Among 16 films with (10-10) faces, I searched for one with a surface energy of 3.11 J/m², to within 0.10 J/m², calculating candidates one by one with PET-OMat-S in UPET 0.3.1. The mean nearest-neighbour distance of each candidate is known from earlier calculations:

| candidate | crystal structure | film | mean nearest-neighbour distance (Å) |
|---|---|---|---|
| Al5Mo(10-10) | P6_322 | 12.7 Å | 2.712 |
| PdTe(10-10) | NiAs type | 7.2 Å | 2.744 |
| Nb2CN(10-10) | R-3m | 5.4 Å | 2.052 |
| Pd(10-10) | hcp | 14.1 Å | 2.739 |
| CdTe(10-10) | wurtzite | 15.8 Å | 2.830 |
| Fe3Re(10-10) | P6_3/mmc | 8.7 Å | 2.466 |
| RuRe(10-10) | R-3m | 4.7 Å | 2.499 |
| BaTaS3(10-10) | P6_3/mmc | 6.0 Å | 2.620 |
| FePd(10-10) | NiAs type | 4.6 Å | 2.535 |
| Mg2Zn3CdO6(10-10) | P31m | 14.9 Å | 1.982 |
| Ti3CN2(10-10) | P-3m1 | 10.5 Å | 2.023 |
| TiCuSn(10-10) | P6_3mc | 15.3 Å | 2.651 |
| V2C(10-10) | CdI2 type | 5.0 Å | 1.975 |
| NiCuTe2(10-10) | P-3m1 | 3.6 Å | 2.616 |
| ZnS(10-10) | P6_3mc | 13.3 Å | 2.296 |
| AlP(10-10) | wurtzite | 16.7 Å | 2.354 |

I rely on a trend seen in earlier results for films with (10-10) faces: those with a larger mean nearest-neighbour distance mostly have a lower surface energy. The first run, on PdTe(10-10), gives 0.33 J/m². That is too low, so I take a crystal with a smaller mean nearest-neighbour distance: Mg2Zn3CdO6(10-10), with 1.982 Å. It gives 1.06 J/m². To bring the value up I go to a smaller mean nearest-neighbour distance: V2C(10-10) at 1.975 Å gives 3.10 J/m². This is the crystal I was looking for.